The biaxial strain in the (0001) plane giving a static permittivity of 12.97 ± 0.04 for AlGaO3 (R32) is sought. Runs are made with PBEsol in VASP 6.6.1. Only the settings 0, +0.5, +1 and +1.5 % are available for calculation.

Run 1, at 0 %: 12.69.

With the first value too low and the first setting already at the edge of the range, all remaining candidates lie on one side. The run at +1 % followed, giving 13.25.

A straight line through the last two runs reaches the target at about +0.50 %. The nearest available setting, +0.5 %, gives 12.96.

The result lies within the tolerance of the target, so the search was ended after three runs.